Finding the biaxial strain in the (0001) plane at which NaTaN2 (R-3m) reaches a target band gap

To find the biaxial strain in the (0001) plane that gives NaTaN2 (R-3m) a band gap of 1.436 eV (within 0.010 eV), I ran a series of AM05 calculations in ABINIT 10.8.3. For the structures themselves, a relaxation with PBEsol was done first, and these calculations start from it. Only the following settings can be run: 0, +1.5, +3 and +4.5 %.

I started at 0 %, which gives 1.248 eV. At an end of the range, the first value was too low. There is nothing further out to try, so the search steps inward to +3 %, where the value is 1.435 eV. This result is close enough to 1.436 eV, and the search ends after two runs.